The task is to find, among 12 crystals that contain mercury, a crystal with a Debye temperature of 183.24 K within 2.00 K. We calculate one candidate after another with Stillinger-Weber, using LAMMPS 22 Jul 2025. Each candidate's volume per atom is known from earlier calculations. The values are as follows.

| candidate | structure | volume per atom (Å³) |
|---|---|---|
| Zn3Hg5Se4S4 | Cm | 24.5 |
| Hg7Se6S | Imm2 | 27.7 |
| CdHgS2 | P6_3mc | 25.0 |
| Zn5HgTe4Se2 | P3m1 | 27.2 |
| Cd2Hg2Te3Se | P3m1 | 32.4 |
| Hg2SeS | Pmc2_1 | 26.6 |
| Hg7Se2S5 | I-4m2 | 25.9 |
| Cd2Hg3Te3Se2 | Cm | 31.3 |
| Zn3HgSe4 | P-4m2 | 24.0 |
| Cd2Hg2Te2SeS | Pmm2 | 29.9 |
| CdHgSeS | I-4m2 | 26.4 |
| Hg6Te4SeS | C222 | 31.2 |

Among crystals that contain mercury, a larger volume per atom mostly goes with a lower Debye temperature, according to earlier results. This guides which candidate I pick next.

Our first calculation treats Zn3HgSe4 and gives a Debye temperature of 230.64 K. This is above the target, so we pick a crystal with a larger volume per atom next: Hg7Se6S, with a volume per atom of 27.7 Å³. It gives 170.46 K. The last two results suggest, by a straight line, a volume per atom of about 26.9 Å³ for the target. Among the candidates left, Hg2SeS (26.6 Å³) is nearest, and its result is 182.80 K. That is close enough to 183.24 K, and the search ends with this crystal.